This section searches for the thickness of a film with (11-20) faces at which MoC (WC type) has a density of states near the Fermi level of 0.676 states/eV per atom, within 0.010 states/eV per atom. The runs use PBE in the unnamed plane-wave code. No values are stored for settings other than 4.4, 5.8, 7.3 and 8.7 Å.

A first calculation at 8.7 Å yields 0.467 states/eV per atom.

Starting from an end of the range produced a value that was too low, so all remaining candidates lie on one side. Next in line is 5.8 Å, with a result of 0.577 states/eV per atom.

The last step went the right way but not far enough, so the next run goes further, to 4.4 Å. It gives 0.672 states/eV per atom.

Since this lies within the tolerance of the target, no further runs are needed.